### Tuning the volume per atom of GaCuSe2 (Pmn2_1) by biaxial strain in the (100) plane

We looked for the biaxial strain in the (100) plane at which GaCuSe2 (Pmn2_1) has a volume per atom of 20.839 Å³, to within 0.040 Å³, using LDA in VASP 6.6.1. Runs were only possible at -1, 0, +1 and +2 %.

At 0 %, the first calculation gave 21.102 Å³. Because stretching a crystal usually gives it more volume and the last result was too high, the next setting followed directly: -1 %. Its run gave 20.861 Å³. This was within the tolerance, so the search ended after two runs.